At which pressure does the band gap of LiInTl2Cl6 (P-3m1) come to 5.05 eV, within 0.04 eV? This was determined from PBE0 calculations in VASP 6.6.1. All calculations were performed on structures relaxed beforehand with PBE. Within this study, runs can be made at 0, 2, 4 and 6 GPa and at no other setting.

Our initial setting of 0 GPa gives 5.65 eV. 4 GPa was tried next, because the first run, made at the end of the range of settings, gave a value that was too high and left candidates on one side only. It gave 5.06 eV. This lies within the tolerance, and the search for 5.05 eV ended after two runs.